Question: which share of Zr replaced by Hf gives ZrNbN2 (P-6m2) a lattice parameter c of 5.5091 Å, to within 0.0010 Å? Runs with VASP 6.6.1 at the PBEsol level settle it. Runs are available only at 0, 25, 50, 75 and 100 %.

At 25 %, the starting value is 5.5018 Å. This falls short of the target, but a single run cannot show the direction. At 50 %, the second run yields 5.4954 Å. The last step went the wrong way, so the next run is at 0 %, on the other side. It gives 5.5087 Å. That is within tolerance, so no further run is needed. The search took three runs.

The runs described above, in sequence:

| share replaced (%) | c (Å) |
|---|---|
| 25 | 5.5018 |
| 50 | 5.4954 |
| 0 | 5.5087 |